**Finding the pressure that gives BaSrZr2O6 (R3m) the wanted volume per atom**

At which pressure does the volume per atom of BaSrZr2O6 (R3m) reach 13.225 Å³, within 0.070 Å³? We answer this with calculations using r2SCAN in the unnamed code. Only the settings 0, 5, 10, 15 and 20 GPa can be used for the runs, so we have to pick from this list.

Our first run is at 0 GPa. It gives 14.591 Å³.

So far the value is too high. Here some physics helps: pressure lowers the volume per atom. Following that, we try 10 GPa and get 13.811 Å³.

The last step went the right way but not far enough, so we go further, to 15 GPa. This gives 13.496 Å³.

A linear estimate based on the last two runs points to about 19.3 GPa. At 20 GPa, the nearest available setting, the result is 13.213 Å³.

That is close enough to the target of 13.225 Å³, so the search stops here after four runs.

For an overview, the following table collects all the runs in the order they were carried out.

```
pressure (GPa)  volume per atom (Å³)
0                             14.591
10                            13.811
15                            13.496
20                            13.213
```